We look for a crystal with a band gap of 4.09 eV within 0.08 eV among 9 crystals that contain magnesium. Each candidate gets its own AM05 calculation in SIESTA 5.4.2. The mean atomic mass is known beforehand for every candidate, as the table shows.

| candidate | structure | mean atomic mass (u) |
|---|---|---|
| MgSiSb2 | P3m1 | 74 |
| MgCdO2 | P3m1 | 42 |
| MgSiN2 | R-3m | 20 |
| RbMg4As2P | P4/mmm | 45 |
| Mg3Zn3TeSe5 | P31m | 66 |
| MgZn2O3 | Cmc2_1 | 34 |
| SrMg2N2 | P4mm | 33 |
| Mg3ZnSe4 | P4/mmm | 57 |
| Mg2Cd2TeS3 | Pmmm | 62 |

We let earlier results guide the choice: for crystals that contain magnesium, the band gap is mostly smaller where the mean atomic mass is higher. MgZn2O3 comes first. Its band gap is 1.74 eV. Since the value is too low, we choose MgSiN2, with a lower mean atomic mass of 20 u, and obtain 4.12 eV. This meets the target 4.09 eV, so this crystal is the one we look for. The search ends after two runs.